Which of 8 crystals that contain magnesium has a band gap of 0.7 eV, within 0.1 eV? We calculate the band gap for one candidate at a time with N12 in VASP.

The table below summarizes what earlier calculations give for the mean nearest-neighbour distance of each candidate.

| candidate | structure | mean nearest-neighbour distance (Å) |
|---|---|---|
| MgHfO3 | R3c | 2.0072 |
| MgAg2GeSe4 | I-42m | 2.4671 |
| BaMg2As2 | P-3m1 | 2.7977 |
| MgHgS2 | R-3m | 2.3760 |
| CaMgInAgSe4 | I-4 | 2.6035 |
| Mg2InAgSe4 | I-42m | 2.5732 |
| MgZn5Te6 | Pmm2 | 2.6464 |
| BaMg2Sb2 | P-3m1 | 2.9840 |

Earlier results for crystals that contain magnesium show that those with a larger mean nearest-neighbour distance mostly have a smaller band gap, which helps guide the choice here.

The first candidate is BaMg2As2, with a band gap of 1.0 eV. The last result is too high, which points to a crystal with a larger mean nearest-neighbour distance. For BaMg2Sb2, with 2.9840 Å, we get 0.7 eV. That settles it: this is the crystal the search set out to find.